Search over pressure for a chosen volume per atom of GaAl3N4 (Pm-3m)

This search looks for the pressure at which the volume per atom of GaAl3N4 (Pm-3m) equals 8.751 Å³ within 0.030 Å³. Each run is a PET-OMat-S calculation in UPET 0.3.1. The workflow only runs at a fixed set of settings, so I can choose among 0, 4, 8 and 16 GPa and no other values.

The first run, at 16 GPa, gives 8.248 Å³.
At this point the result was too low. It is known that pressure lowers the volume per atom, so the next run used 4 GPa and gave 8.628 Å³.
A linear estimate from the last two runs puts the target near 0.1 GPa, so I run at 0 GPa, the closest setting available. It gives 8.758 Å³.
The value is within the tolerance, which completes the search in three runs.